Using the biaxial strain in its plane to reach a target electron affinity for WMoS4 (single layer)

In this example, the question is at which biaxial strain in its plane the electron affinity of WMoS4 (single layer) reaches 4.05 eV, within 0.01 eV. To answer it, we run calculations with PBE in Quantum ESPRESSO. Keep in mind that runs can only be done at the following settings: -0.5, 0, +0.5 and +1 %.

The first calculation, at 0 %, gives 4.12 eV.

Since the result is too high and a single run cannot show the direction, we try +1 % next, which gives 4.27 eV.

Next, we draw a straight line through the last two points. It meets the target near -0.47 %, so we run at -0.5 %, the closest setting, and get 4.05 eV.

Here the result matches the target of 4.05 eV within the tolerance, and the search ends.